## Search over thickness of a film with (110) faces for a target surface energy of PbTe (rock salt)

For PbTe (rock salt), the thickness of a film with (110) faces is varied until the surface energy comes to 0.349 J/m² within 0.005 J/m². Method: PBEsol, program: GPAW. The available settings are limited to 4.6, 9.1, 13.7 and 18.2 Å.

At 4.6 Å, 0.257 J/m² is obtained. The first run was made at an end of the available range and gave a value that was too low, so only settings on one side remain. 13.7 Å was run next and gave 0.349 J/m². This is within the tolerance, and the search ends.